This search goes through 10 films that contain scandium to find one with a surface energy of 2.9 J/m², within 0.1 J/m². The surface energy is calculated for one candidate at a time, using PET-MAD-S 1.6 in UPET. The table below lists the mean nearest-neighbour distance for each candidate, as found in earlier calculations.

```
candidate          crystal structure    film  mean nearest-neighbour distance (Å)
Sc3In2N5(010)                   Immm   4.6 Å                                2.186
Sc2GeTe4(100)                  I-4m2   5.8 Å                                2.780
ScTaN2(11-20)               P6_3/mmc   4.6 Å                                2.043
ScAlN2(11-20)                   R-3m   9.2 Å                                1.982
ScAlIn2As4(11-20)               P3m1  10.6 Å                                2.549
Sc3In(111)                Cu3Au type   5.2 Å                                3.095
YSc4N5(110)                     I4/m   5.1 Å                                2.062
Sc2AlIn3N6(010)                 C2/m  14.3 Å                                2.141
ScInN2(001)                 I4_1/amd   9.1 Å                                2.224
ScAuSi(11-20)                  P-6m2   4.2 Å                                2.635
```

Earlier results for films that contain scandium show that those with a larger mean nearest-neighbour distance mostly have a lower surface energy. We use that to pick the next candidate.

The first candidate is ScAuSi(11-20), and its surface energy comes out as 1.5 J/m². To bring the value up, we choose a crystal with a smaller mean nearest-neighbour distance, namely YSc4N5(110) (2.062 Å). The result is 2.2 J/m². That is too low. The next candidate, ScAlN2(11-20), has a smaller mean nearest-neighbour distance (1.982 Å) and gives 2.9 J/m². This crystal meets the target of 2.9 J/m² within the tolerance, and the search ends.